# Picking one of the crystals of four elements by its density

Using LDA in Quantum ESPRESSO, the density of 12 crystals of four elements is calculated one at a time until one comes to 6.549 g/cm³, within 0.100 g/cm³. We already know the mean atomic mass of all the candidates. They are listed here:

| candidate | structure | mean atomic mass (u) |
|---|---|---|
| CaHfO2F2 | R3m | 48.1 |
| Al2BAsN2 | I-4m2 | 28.0 |
| HgPbTeSe | P3m1 | 153.6 |
| ScHfNi4Si4 | Cmmm | 57.1 |
| ScAlCO | R-3m | 25.0 |
| HfMoTeS3 | P3m1 | 83.0 |
| Zn3Hg2Te4Se | Imm2 | 118.7 |
| AlGaIn2Sb4 | Amm2 | 101.7 |
| ScCoTeSe | P3m1 | 77.6 |
| Sr2TiPtO6 | I4/m | 51.4 |
| Mn2CrAlN | P4/mmm | 40.6 |
| TaNbW2Mo2 | Aem2 | 138.9 |

In earlier results for crystals of four elements, the ones with a higher mean atomic mass were mostly also the ones with a higher density, and that guided the order of the search.

1. I started with Al2BAsN2, which gave 3.974 g/cm³.
2. That is too low, so the next candidate has a higher mean atomic mass: ScCoTeSe, with 77.6 u. It gave 7.172 g/cm³.
3. Drawing a straight line through the last two results, the target should lie near a mean atomic mass of 67.9 u. The closest remaining candidate is ScHfNi4Si4 (57.1 u), which gave 7.269 g/cm³.
4. Here the rule of thumb failed: ScHfNi4Si4 moved the result away from the target. Other things besides the mean atomic mass play a part, and the search went on. Since the result is above the target, I moved to a lower mean atomic mass and took Mn2CrAlN (40.6 u), which gave 6.574 g/cm³.

Since that is close enough to 6.549 g/cm³, this crystal is the one the search was meant to find, and the search ends after four runs.